This problem asks for the biaxial strain in the (001) plane that brings the volume per atom of Zr2SiSnO8 (I-4m2) to 12.036 Å³, within 0.030 Å³. Each run is a rigid-ion Morse calculation in LAMMPS 22 Jul 2025. Calculations can be carried out only at the following settings: -1, 0, +1 and +2 %.

The initial calculation at 0 % yields 12.184 Å³. The result so far is too high, and since stretching a crystal usually gives it more volume, the setting −1 % is the appropriate next step. It gives 12.018 Å³. The target is thus met within the tolerance, and the search concludes after two runs.